Finding the share of C replaced by N at which C (diamond) has a given lattice parameter a

The task is to find the share of C replaced by N at which C (diamond) has a lattice parameter a of 3.5580 Å. A deviation of 0.0007 Å is allowed. Each run is a calculation with PBEsol, done in VASP. A calculation is possible at 0, 1.85, 3.12 and 6.25 %, but at no other setting.

We start at 0 %. The result is 3.5567 Å. The first run used a setting at one end of the range, and its value is too low. Only settings on one side remain. The next run uses 1.85 %. It gives 3.5604 Å. Compare the neighbouring settings 0 % and 1.85 %. One result lies above 3.5580 Å and one below. Neither is within the tolerance, so no setting fits. The nearer result belongs to 0 %: 3.5567 Å. A straight line between them meets the target at about 0.6 %.